Selecting one of the films that contain molybdenum by its surface energy

This section searches 10 films that contain molybdenum for a surface energy of 1.9 J/m², with a tolerance of 0.1 J/m². The surface energy is calculated for each candidate in turn, with PET-MAD-S 1.6 in UPET.

The following values of mean nearest-neighbour distance come from earlier calculations on the candidates.

| candidate | crystal structure | film | mean nearest-neighbour distance (Å) |
|---|---|---|---|
| WMo3(010) | Cmmm | 6.7 Å | 2.673 |
| W2MoN3(10-10) | P-62m | 8.6 Å | 2.113 |
| TaMoCN(11-20) | P3m1 | 7.3 Å | 2.069 |
| TiMoSi2(100) | Pmn2_1 | 3.9 Å | 2.497 |
| WMo3C4(100) | Imm2 | 7.2 Å | 2.103 |
| TiMoN(100) | I-4m2 | 6.4 Å | 2.052 |
| MoAs(100) | Pnma | 9.1 Å | 2.542 |
| Nb2W2Mo(100) | C2/m | 12.9 Å | 2.644 |
| WMoN2(11-20) | P3m1 | 5.8 Å | 1.938 |
| MoSiC2(11-20) | P3m1 | 4.7 Å | 1.861 |

Earlier results for films that contain molybdenum show that those with a larger mean nearest-neighbour distance mostly have a higher surface energy. This guides the choice of the next candidate.

The first candidate is MoAs(100), with a surface energy of 2.3 J/m².

Too high, so TiMoSi2(100) is tried next, with a smaller mean nearest-neighbour distance of 2.497 Å. Its result is 2.0 J/m².

With this result the target is met, and the search among the crystals is complete.